This search targets a static permittivity of 40.12 (within 0.40) for KBiTe2 (R-3m) by varying the biaxial strain in the (0001) plane. All runs use r2SCAN in the unnamed code. For this question I was limited to -0.8, 0, +0.8 and +1.6 %.

The initial run at +0.8 % gives a value of 37.05. This is too low, and a single run does not show which direction to take, so I run a second calculation at 0 %. It gives 34.50. A linear estimate from the last two points gives about +1.76 %. I therefore run at +1.6 %, the nearest available setting, and get 40.16. The result agrees with 40.12 within the tolerance, which concluded the search. In total I made three runs.